We look for a crystal with a work function of 5.04 eV, allowing 0.05 eV. There are 10 candidates, all single layers. The calculations use PBEsol in VASP, one candidate at a time.

Earlier calculations provide the mean nearest-neighbour distance. The table shows it for each candidate.

| candidate | mean nearest-neighbour distance (Å) |
|---|---|
| ZrHf3Sn4Se16 | 2.6727 |
| ZrTe2 | 2.8822 |
| Hf3Te2Se3S | 2.6485 |
| CuBr2 | 2.5372 |
| CoO2 | 1.8535 |
| Ti3SeS5 | 2.4041 |
| Ta4Bi3SbSe16 | 2.6219 |
| ZrVSe2S2 | 2.4478 |
| NbVSe2S2 | 2.4170 |
| NbMoSe2S2 | 2.4595 |

The rule for single layers is simple. A larger mean nearest-neighbour distance mostly comes with a smaller work function. So mean nearest-neighbour distance guides the search.

First candidate: Ti3SeS5. Result: 5.65 eV. The result is above the target. We pick a crystal with a larger mean nearest-neighbour distance. This is Hf3Te2Se3S, at 2.6485 Å. It gives 4.86 eV. From the last two results, a straight line points to a mean nearest-neighbour distance near 2.5928 Å. Ta4Bi3SbSe16 is nearest among the rest, at 2.6219 Å. It gives 5.44 eV. Step back over the results. The rule and the values so far bound the mean nearest-neighbour distance from 2.6219 Å to 2.6485 Å. No untried candidate fits inside these bounds. Best value reached: 4.86 eV, for Hf3Te2Se3S. Runs made in total: three runs.